# The density of In3GeSbSe7 (P3m1) as a function of biaxial strain in the (0001) plane, and where it meets the target

The aim here is a density of 5.791 g/cm³ for In3GeSbSe7 (P3m1), accurate to 0.007 g/cm³, and the setting to vary is the biaxial strain in the (0001) plane. All runs use rVV10 in the unnamed plane-wave code. The calculations are limited to a fixed set of settings, namely -2.25, -1.5, -0.75 and 0 %, and no values in between are available.

The first run, at 0 %, gives 5.709 g/cm³.

The value so far is too low. Since stretching a crystal usually lowers its density, the next setting should lie on the side this indicates, and so we take -1.5 %, which gives 5.794 g/cm³. The result is close enough to the target of 5.791 g/cm³, and no further runs are needed.